**Volume per atom of Li2TaNbO6 (R-3) as a function of strain along [11-20] under uniaxial stress**

Aim: to find the strain along [11-20] under uniaxial stress at which the volume per atom of Li2TaNbO6 (R-3) reaches 10.760 Å³, within 0.020 Å³. Method: PBE calculations in VASP. The protocol allows calculations at -3, -1.5, 0, +1.5 and +3 % and at no intermediate or further settings.

The first run is made at 0 % and gives 10.856 Å³. The current result is too high. It is known that stretching a crystal usually gives it more volume, so the search moves to −3 %, where the value is 10.673 Å³. A straight line through the last two runs reaches the target at about −1.6 %. The nearest available setting is −1.5 %, which gives 10.763 Å³. This is within the tolerance, and the search ends.

The following table lists the runs in full, in the order in which they were done.

| strain (%) | volume per atom (Å³) |
|---|---|
| 0 | 10.856 |
| −3 | 10.673 |
| −1.5 | 10.763 |